Question for this entry: at which thickness of a film with (001) faces does the electron affinity of BaO2 (I4/mmm) come to 2.31 eV (within 0.01 eV)? I answer it with PBEsol runs in GPAW. Runs are possible at 6.8, 10.1, 13.5 and 16.9 Å and at no other setting.

I started at 16.9 Å and got 2.33 eV.
My starting point was already at the end of the range, and the result there was too high. That leaves only one direction to go, so the next run was 13.5 Å, which gave 2.30 eV.
Close enough to 2.31 eV. Search done.